At which biaxial strain in the (0001) plane does the volume per atom of Li4MnCo3O8 (R-3m) reach 8.28 Å³, within 0.02 Å³? Calculations with PET-OMat-S in UPET answer this. The available settings are -3, -2, -1 and 0 %, and no others.

At 0 %, the first run gives 8.40 Å³.
The result is too high. Recall that stretching a crystal usually gives it more volume. We therefore try −1 % and get 8.28 Å³.
This is within the tolerance. The search ends.